Among 15 crystals of space group P-6m2, we looked for one with a Debye temperature of 343.44 K, allowing 20.00 K, and evaluated the candidates one by one with MACE-MPA-0 in MACE. Earlier calculations give the volume per atom of each candidate, listed below.

```json
[
  {"candidate": "Sc5GaN6", "volume per atom (Å³)": 13.101},
  {"candidate": "Hf6AlSiC4", "volume per atom (Å³)": 14.931},
  {"candidate": "YMn6GeSn5", "volume per atom (Å³)": 17.850},
  {"candidate": "CdCu2Sn", "volume per atom (Å³)": 19.233},
  {"candidate": "CaMg9FeCo", "volume per atom (Å³)": 21.501},
  {"candidate": "CoNiRu2", "volume per atom (Å³)": 12.512},
  {"candidate": "Nb2P3", "volume per atom (Å³)": 16.396},
  {"candidate": "ScAlIn2O6", "volume per atom (Å³)": 12.273},
  {"candidate": "Ca3BiAs2P", "volume per atom (Å³)": 35.851},
  {"candidate": "Zn3Au", "volume per atom (Å³)": 15.857},
  {"candidate": "InNi6Sn", "volume per atom (Å³)": 12.965},
  {"candidate": "VMnC2", "volume per atom (Å³)": 8.666},
  {"candidate": "Cd4As2Se", "volume per atom (Å³)": 31.078},
  {"candidate": "Co4PtGe", "volume per atom (Å³)": 12.453},
  {"candidate": "Sc2CdSnO6", "volume per atom (Å³)": 13.648}
]
```

Among crystals of space group P-6m2, a larger volume per atom has mostly gone with a lower Debye temperature in earlier results, and this guides which candidate to try. We started with Cd4As2Se, which gives 156.41 K. The result is under the target, so the next choice was CaMg9FeCo, with its smaller volume per atom of 21.501 Å³. It gives 344.23 K. This is within the tolerance, so the crystal sought has been found after two runs.